Screening films that contain magnesium for a target surface energy

The goal is a crystal with a surface energy of 1.458 J/m², within 0.060 J/m², from a pool of 14 films that contain magnesium. Calculations with PET-OMAD-S, run in UPET 0.3.1, check the candidates one by one. Earlier calculations supply one number per candidate, the mean nearest-neighbour distance:

```
candidate        crystal structure    film  mean nearest-neighbour distance (Å)
Mg2ZnPd(110)                P4/mmm   6.8 Å                                2.706
MgS(110)                 rock salt   7.3 Å                                2.456
MgCd4Se4S(100)                Imm2   4.3 Å                                2.510
Mg2Pt(101)                  I4/mcm  14.7 Å                                2.656
MgZn2Te2Se(100)               Imm2   6.4 Å                                2.528
MgO(110)               zinc blende   6.4 Å                                1.915
MgGeN2(010)                 Pna2_1  13.2 Å                                1.888
MgGa2SiN4(100)               I-42m  11.4 Å                                1.827
MgBC(11-20)                  P-6m2   5.7 Å                                1.839
MgSiN2(11-20)                 P3m1   7.7 Å                                1.771
Mg2Sn(110)            antifluorite  11.9 Å                                2.888
Mg2ZnSi2(001)                 P2/c  10.0 Å                                2.548
Na2MgSn(10-10)            P6_3/mmc   8.7 Å                                2.957
LaMg3(110)                   Fm-3m  10.5 Å                                3.157
```

Within films that contain magnesium, earlier results link a larger mean nearest-neighbour distance to a lower surface energy in most cases. That link steers the choice.

We begin with MgBC(11-20). Its surface energy comes out as 1.730 J/m². That is too high, so the next candidate should have a larger mean nearest-neighbour distance: MgO(110), at 1.915 Å. It gives 1.440 J/m². The value lies within the tolerance, which makes this crystal the answer to the search.